The question is which biaxial strain in the (0001) plane brings the strain normal to the plane of In2CS (R3m) to -0.544 %, within 0.100 %. It is answered with PET-OMat-S in UPET. The data set covers -2, -1, +1 and +2 % and no other settings.

We start at -2 %. This gives 1.014 %. The value so far is too high. Since a crystal that is stretched in a plane usually gets thinner across it, the next run uses -1 %. It gives 0.498 %.

A linear estimate places the target at about +1.0 %. So the next run is at +1 %, which gives -0.492 %. The result is within the tolerance, so no further run is needed.